The aim is to find the biaxial strain in the (100) plane at which the density of Ni3Sn3Sb (Cm) reaches 8.616 g/cm³, within 0.009 g/cm³. Calculations with vdW-DF-C09 in SIESTA 5.4.2 are used. Calculations are available only at 0, +0.5, +1 and +1.5 %.

A first run at +1 % gives 8.558 g/cm³. Because stretching a crystal usually lowers its density, a value that is too low points to the next setting, +0.5 %. It gives 8.601 g/cm³. The change went the right way but fell short, so the next run is at 0 %, giving 8.644 g/cm³. The target of 8.616 g/cm³ lies between the results for 0 % and +0.5 %, which are neighbouring settings, yet neither result is within tolerance. The search ends without a match. The nearest result, 8.601 g/cm³, comes from +0.5 %. Linear interpolation places the target at about +0.33 %.

All runs so far, in chronological order:

| strain (%) | density (g/cm³) |
|---|---|
| 1 | 8.558 |
| 0.5 | 8.601 |
| 0 | 8.644 |